## Crystals of three elements screened by electronic permittivity

Calculations with PBE in Quantum ESPRESSO 7.5 were made for one candidate after another, to find among 10 crystals of three elements one with an electronic permittivity of 2.131 within 0.200.

The following table gives the minimum direct gap of the candidates, as found in earlier calculations.

| candidate | structure | minimum direct gap (eV) |
|---|---|---|
| Li8ZrO6 | R-3 | 5.2 |
| Hf2SN2 | P-3m1 | 2.0 |
| PH4F | P6_3mc | 5.6 |
| MgAl2O4 | R3m | 4.4 |
| SiGeO4 | I-4 | 4.7 |
| KTaO3 | cubic perovskite | 2.8 |
| ZnGa2Se4 | I-4 | 1.4 |
| Rb2TeI6 | Fm-3m | 1.6 |
| CsKI2 | P-3m1 | 3.8 |
| Al3BP4 | P-43m | 1.3 |

Earlier results for crystals of three elements had shown that those with a larger minimum direct gap mostly had a lower electronic permittivity. This guided the choice of candidates.

1. MgAl2O4 was calculated first and gave 3.166.
2. This was too high, so a crystal with a larger minimum direct gap came next: Li8ZrO6, with 5.2 eV. It gave 3.408.
3. With Li8ZrO6, the result went the wrong way despite the rule of thumb, which showed that the minimum direct gap alone did not settle the matter. The search was continued. A result that high called for a larger minimum direct gap. The next candidate, PH4F, with a minimum direct gap of 5.6 eV, gave 2.078.

With this result, the crystal that had been sought was found after three runs.